The task is to find the share of O replaced by S at which WO3 (ReO3 type) has a density of 6.063 g/cm³, within 0.100 g/cm³. The runs use PBEsol in VASP 6.6.1. The calculations can be done at 0, 33.3, 50, 83.3 and 100 % and at no other setting.

A first calculation at 0 % yields 6.970 g/cm³. The first run used a setting at one end of the range. Its result was too high. Only settings on one side remain. The next run uses 50 % and gives 5.689 g/cm³. From the last two runs, a straight line puts the target at about 35 %. At 33.3 % the value is 6.065 g/cm³. That meets the tolerance, and the search stops after three runs.